The task is to identify, among 13 crystals of four elements, one with an effective hole mass of 0.41 mₑ within 0.06 mₑ. Calculations with PBE in FLEUR are carried out for one candidate at a time. The structures used here were relaxed beforehand with LDA.

The table below records the band gap of the candidates, taken from earlier calculations.

```
candidate   structure  band gap (eV)
Hf2AgIrSn2        R3m            0.8
Cs2TlBiF6       Fm-3m            2.5
CsPbBrCl2      P4/mmm            1.4
AlGa2InO6          R3            3.0
Cs2InBiF6       Fm-3m            1.5
Sc2AlInN4        Pmmm            0.8
Rb2LiBiCl6     P4/mmm            1.5
MgZnGe2O6          R3            3.3
Cs2RbBiF6       Fm-3m            4.7
ZnCdHgTe3        Imm2            0.4
Cs2AgBiF6       Fm-3m            2.6
CsPbBr2Cl      P4/mmm            1.4
Zr2GeSnO8        Immm            2.0
```

Among crystals of four elements, earlier results indicate that a larger band gap mostly goes with a larger effective hole mass. The selection of candidates is guided accordingly.

The first candidate is MgZnGe2O6, whose effective hole mass comes out as 2.13 mₑ. The result lies above the target. Accordingly, ZnCdHgTe3 was selected, whose band gap of 0.4 eV is smaller. Its calculation yielded 0.09 mₑ. The last result is too low, so a crystal with a larger band gap was taken next: Hf2AgIrSn2, with a band gap of 0.8 eV. It gave 0.42 mₑ. This crystal is therefore the one sought, and the search is concluded after three runs.